**Finding a crystal of a chosen volume per atom among crystals that contain niobium**

Sought: which of 12 crystals that contain niobium has a volume per atom of 10.535 Å³, within 0.200 Å³. The volume per atom is calculated with PET-OMat-S in UPET, one candidate at a time. Known in advance for all candidates is the mean atomic mass, given in the following table.

| candidate | mean atomic mass (u) |
|---|---|
| Zr2HfNbSi4 (Pmm2) | 71 |
| Ta3NbC3 (R3m) | 96 |
| Nb2PtIrMo4 (Pm) | 120 |
| Ta3NbCr2C6 (Pmm2) | 68 |
| NbBC2 (P6_3mc) | 32 |
| TaNbCN (Cm) | 75 |
| TaNb3P3N (Pm) | 71 |
| NbGa3 (I4/mmm) | 76 |
| NbVO4 (I4_1md) | 35 |
| NbCrC (P2/m) | 52 |
| TaNbP2 (Imm2) | 84 |
| Zr2NbN3 (Immm) | 53 |

Earlier results for crystals that contain niobium show that those with a higher mean atomic mass mostly have a larger volume per atom. This was used to guide the choice.

First candidate: Nb2PtIrMo4. Result: 16.204 Å³. The value lies above the target. A lower mean atomic mass is therefore sought, and Ta3NbCr2C6, at 68 u, gives 10.654 Å³. With this, a crystal matching the target of 10.535 Å³ is identified. The search ends here.